In this example we wanted to know at which biaxial strain in the (001) plane the band gap of La2MgO4 (I4/mmm) reached 2.948 eV, within 0.005 eV. We answered this with LAK calculations in VASP. We restricted ourselves to -0.8, 0, +0.8 and +1.6 %, because no calculations could be carried out at any other setting.

As a starting point we chose 0 %. The result was 2.986 eV. That was too high. To learn which way the value changed, we ran a second calculation at +0.8 %, which gave 3.023 eV. From the last two points, a straight line gave about −0.82 % for the target. The nearest available setting was −0.8 %. It gave 2.950 eV. That result fell within the tolerance of the target, and we ended the search after three runs.